We have 13 silicon-doped crystals that contain nitrogen, and we want to find one with a change in volume per atom of 4.680 %, within 0.200 %. The change in volume per atom is calculated with PBEsol in VASP 6.6.1, one candidate at a time. Before we begin, it helps to look at the distance to the site's neighbours of each candidate. The values come from earlier calculations and are shown below.

```json
[
  {"candidate": "YSc4N5", "crystal structure": "R-3m", "defect": "Si-doped, cell of 30 atoms", "mean distance to neighbours (Å)": 2.5462},
  {"candidate": "TiW3C2N2", "crystal structure": "P3m1", "defect": "Si-doped, cell of 32 atoms", "mean distance to neighbours (Å)": 2.3077},
  {"candidate": "Sc3InN4", "crystal structure": "I4/mmm", "defect": "Si-doped, cell of 32 atoms", "mean distance to neighbours (Å)": 2.0855},
  {"candidate": "YSc4GaN6", "crystal structure": "P2/m", "defect": "Si-doped, cell of 24 atoms", "mean distance to neighbours (Å)": 2.6266},
  {"candidate": "YSc2GaN4", "crystal structure": "Pmmm", "defect": "Si-doped, cell of 32 atoms", "mean distance to neighbours (Å)": 2.5003},
  {"candidate": "InAlN2", "crystal structure": "P3m1", "defect": "Si-doped, cell of 32 atoms", "mean distance to neighbours (Å)": 1.8367},
  {"candidate": "Ga2In3N5", "crystal structure": "R3m", "defect": "Si-doped, cell of 30 atoms", "mean distance to neighbours (Å)": 2.4476},
  {"candidate": "YGa3N4", "crystal structure": "P3m1", "defect": "Si-doped, cell of 32 atoms", "mean distance to neighbours (Å)": 1.8029},
  {"candidate": "Ti4Al2CN", "crystal structure": "P-3m1", "defect": "Si-doped, cell of 32 atoms", "mean distance to neighbours (Å)": 2.8881},
  {"candidate": "Sc5InN6", "crystal structure": "P-3m1", "defect": "Si-doped, cell of 36 atoms", "mean distance to neighbours (Å)": 2.4816},
  {"candidate": "Ga2InN3", "crystal structure": "P3m1", "defect": "Si-doped, cell of 36 atoms", "mean distance to neighbours (Å)": 1.8070},
  {"candidate": "AlIn3N4", "crystal structure": "Pm", "defect": "Si-doped, cell of 32 atoms", "mean distance to neighbours (Å)": 1.8099},
  {"candidate": "Zr2HfCN2", "crystal structure": "P-3m1", "defect": "Si-doped, cell of 24 atoms", "mean distance to neighbours (Å)": 2.4480}
]
```

Among silicon-doped crystals that contain nitrogen, a larger distance to the site's neighbours mostly goes together with a larger change in volume per atom, as earlier results show. This gives us a useful hint for choosing the next candidate.

Our first choice is Si-doped Zr2HfCN2, and the calculation gives 4.041 %.

Too low. So the next pick has a larger distance to the site's neighbours. Si-doped YSc2GaN4, with 2.5003 Å, gives 4.801 %.

This lies close enough to 4.680 %, so the search ends with this crystal after two runs.